The search covers 14 films that contain oxygen. Target: an ionisation energy of 4.353 eV, tolerance 0.200 eV. Each candidate is calculated separately with PBE in Quantum ESPRESSO.

For each candidate, band gap is already available from earlier calculations:

```json
[
  {"candidate": "NaInO2(10-10)", "crystal structure": "R-3m", "film": "5.7 Å", "band gap (eV)": 0.718},
  {"candidate": "YTaO4(010)", "crystal structure": "C2/c", "film": "11.1 Å", "band gap (eV)": 3.724},
  {"candidate": "MgZnO2(11-20)", "crystal structure": "P-6m2", "film": "3.5 Å", "band gap (eV)": 1.565},
  {"candidate": "HfSiO4(001)", "crystal structure": "I4_1/a", "film": "5.3 Å", "band gap (eV)": 4.381},
  {"candidate": "Bi2TeO2(101)", "crystal structure": "I4/mmm", "film": "11.5 Å", "band gap (eV)": 0.590},
  {"candidate": "NbMnO4(100)", "crystal structure": "I-4m2", "film": "3.9 Å", "band gap (eV)": 1.094},
  {"candidate": "HfGeO4(001)", "crystal structure": "I4_1/a", "film": "5.3 Å", "band gap (eV)": 3.191},
  {"candidate": "Na2La2Sb2O(100)", "crystal structure": "Imm2", "film": "4.7 Å", "band gap (eV)": 1.058},
  {"candidate": "LaNbO4(001)", "crystal structure": "I4_1/a", "film": "8.8 Å", "band gap (eV)": 3.923},
  {"candidate": "Na2PtO2(010)", "crystal structure": "Immm", "film": "4.6 Å", "band gap (eV)": 0.159},
  {"candidate": "SiCO4(010)", "crystal structure": "Cc", "film": "7.8 Å", "band gap (eV)": 5.643},
  {"candidate": "TaNbO5(100)", "crystal structure": "Pmn2_1", "film": "5.8 Å", "band gap (eV)": 2.333},
  {"candidate": "CuBiSeO(100)", "crystal structure": "P4/nmm", "film": "7.9 Å", "band gap (eV)": 0.473},
  {"candidate": "ZnGeO3(11-20)", "crystal structure": "R3c", "film": "7.6 Å", "band gap (eV)": 1.543}
]
```

For films that contain oxygen, earlier results show that those with a larger band gap mostly have a higher ionisation energy. The next candidate is chosen on this basis. LaNbO4(001) is calculated first. Its ionisation energy is 6.905 eV. To bring the value down, a crystal with a smaller band gap is taken: ZnGeO3(11-20), at 1.543 eV. Its result is 7.172 eV. The result for ZnGeO3(11-20) moved away from the target, contrary to the rule of thumb. The band gap is therefore not the only factor. The search continues. Since the value exceeds the target, Na2PtO2(010) is chosen next for its smaller band gap of 0.159 eV. Result: 2.559 eV. By a linear estimate from the last two results, the target lies at a band gap near 0.697 eV. NaInO2(10-10), at 0.718 eV, is the closest remaining candidate and gives 5.751 eV. Joining the last two results by a straight line gives a band gap of roughly 0.473 eV for the target. The closest candidate left is CuBiSeO(100), with 0.473 eV. It gives 4.249 eV. This crystal satisfies the requirement, so no further candidates are checked. Total: five runs.